### Finding the pressure at which FeCo (Cmmm) reaches the wanted mean nearest-neighbour distance

Using PET-OMat-S in UPET, I looked for the pressure that brings the mean nearest-neighbour distance of FeCo (Cmmm) to 2.4290 Å, to within 0.0020 Å. I should say that runs are possible at 0, 2, 4, 6 and 8 GPa and at nothing in between.

I started at 0 GPa, which gave 2.4468 Å. Up to now the value is too high. It is known that pressure usually brings the atoms closer together. Following that, the search moves on to 2 GPa, where the result is 2.4379 Å. The linear estimate from the two latest runs is about 4.0 GPa. At 4 GPa, the nearest setting available, the result was 2.4294 Å. That meets the target within the tolerance, so there was no need to go further. In all, the search used three runs.